Calculations with PET-OMAD-S in UPET 0.3.1 were made, one candidate at a time, to find which of 14 films that contain tungsten had a surface energy of 2.41 J/m² within 0.09 J/m². Each candidate's mean nearest-neighbour distance, known from previous calculations, is shown in the table below.

```
candidate       crystal structure    film  mean nearest-neighbour distance (Å)
HfWO4(100)                   P2_1   9.8 Å                                1.991
W2Mo3(100)                   C2/m   6.5 Å                                2.587
W2Si3Ge(010)                 Cmmm  11.9 Å                                2.568
Ir3W(0001)               P6_3/mmc   4.4 Å                                2.562
WMoN2(100)                   Pmm2  10.0 Å                                2.115
WMoSi4(010)                  Cmmm   7.8 Å                                2.542
WP(001)                      Pnma   9.3 Å                                2.435
Sr2ZnWO6(010)              P2_1/c   5.7 Å                                1.936
WO3(100)                   P4/ncc   5.3 Å                                1.767
TiW7(010)                    Cmmm   8.9 Å                                2.671
VW3Si6Ge2(100)               C2/m   3.9 Å                                2.490
WMoC2(100)                   Imm2   4.4 Å                                2.070
TiW3(010)                    Cmmm   4.5 Å                                2.596
NbWSi4(100)                  C2/m  16.0 Å                                2.594
```

The choice was guided by earlier results for films that contain tungsten, in which a larger mean nearest-neighbour distance mostly went with a higher surface energy.

First, TiW3(010) was calculated: 2.95 J/m². This was too high, so a crystal with a smaller mean nearest-neighbour distance came next: WP(001), whose mean nearest-neighbour distance was 2.435 Å. It gave 2.36 J/m². This one fell within the tolerance and was taken as the result of the search for 2.41 J/m².